The mean nearest-neighbour distance of GaAlAs2 (Cm) as a function of share of As replaced by P

Using PET-MAD-S 1.6 in UPET, we look for the share of As replaced by P at which GaAlAs2 (Cm) reaches a mean nearest-neighbour distance of 2.364 Å, allowing a deviation of 0.003 Å. It is worth keeping in mind that the runs are limited to a fixed set of settings, namely 0, 33.3, 66.7, 83.3 and 100 %.

The first run, at 83.3 %, gives 2.372 Å. This value lies above the target. One run alone does not tell us in which direction to go, so we try 66.7 % next and obtain 2.382 Å. The linear estimate from the last two runs is about 97 %. The nearest available setting is 100 %, and there the value is 2.364 Å. The result therefore meets the target of 2.364 Å within the tolerance, and we end the search.